# The band gap of AlGa2In2As5 (Cm) as a function of strain along [001] under uniaxial stress

To establish the strain along [001] under uniaxial stress that gives AlGa2In2As5 (Cm) a band gap of 0.61 eV, within 0.01 eV, a series of r2SCAN calculations is run in GPAW. Calculations are available only at 0, +0.5, +1 and +1.5 %.

At 0 %, the starting point, the calculation gives 0.71 eV. A value that is too high at the very edge of the range leaves only one direction open. Accordingly, +1 % is tried next, with a result of 0.65 eV. A linear estimate from the last two runs places the target at about +1.67 %. The run is made at +1.5 %, the nearest available setting, and gives 0.62 eV. This is within the tolerance of the target, and the search ends here.